A search over the biaxial strain in the (001) plane for a given Fermi velocity of FeNi (P4/mmm)

The exercise asked at which biaxial strain in the (001) plane the Fermi velocity of FeNi (P4/mmm) reached 4.39 ×10⁵ m/s, within 0.03 ×10⁵ m/s. Calculations with PBE in FLEUR were used to answer it. The structures used here had first been relaxed with a different method, PBEsol. Runs could be carried out only at -4.5, -3, -1.5 and 0 %, so the search was restricted to these settings.

A first run was made at −1.5 %. It gave 4.59 ×10⁵ m/s. The value was too high. Since one run could not tell us the direction, we tried −4.5 % next and obtained 4.07 ×10⁵ m/s. From the last two runs, a linear estimate put the target at about −2.7 %. The nearest setting we could use was −3 %. It gave 4.39 ×10⁵ m/s. With the result inside the tolerance around the target of 4.39 ×10⁵ m/s, the search finished after three runs.